Using PBEsol in Quantum ESPRESSO, we search for the pressure that gives MgNi3C (Pm-3m) a volume per atom of 10.143 Å³, within a tolerance of 0.030 Å³. Only the settings 0, 3, 6, 9 and 12 GPa can actually be computed here.

Our first calculation is at 6 GPa, and it gives 10.424 Å³.
The current value is too high. From physics, pressure lowers the volume per atom, so the search moves on to 9 GPa. The result is 10.286 Å³.
A straight line through the last two runs reaches the target at about 12.1 GPa. The nearest available setting is 12 GPa, and it gives 10.160 Å³.
That is within the tolerance, so the search ends here after three runs.